Which of the 11 crystals that contain tellurium has a density of 6.442 g/cm³? A result within 0.100 g/cm³ is accepted, and the density is obtained for each candidate separately from PBE calculations in VASP.

For all candidates, the mean atomic mass is known in advance. The values are as follows.

| candidate | structure | mean atomic mass (u) |
|---|---|---|
| ZnPb2TeSe2 | Immm | 127.55 |
| CaTiTeO2 | P3m1 | 49.51 |
| Zn4Te2SeS | R3m | 78.47 |
| ZnSiTe3 | R3c | 95.25 |
| SiGeTeS3 | P2 | 54.08 |
| Zn2TeSe | P4/mmm | 84.33 |
| ZnTe | NiAs type | 96.49 |
| ZnSnTe2 | R-3m | 109.82 |
| Mg6Te3Se2S | P-62m | 59.89 |
| CdHg4TeS4 | R3m | 117.06 |
| NaLaHf2Te6 | Amm2 | 128.45 |

Among crystals that contain tellurium, a higher mean atomic mass has mostly been found to go with a higher density. The choice of candidates is guided accordingly.

For ZnSiTe3, taken first, the density comes out as 5.848 g/cm³. As the result is too low, ZnSnTe2 is taken next, its mean atomic mass of 109.82 u being higher. The calculation gives 6.492 g/cm³. This crystal is therefore the one sought, and the search is ended.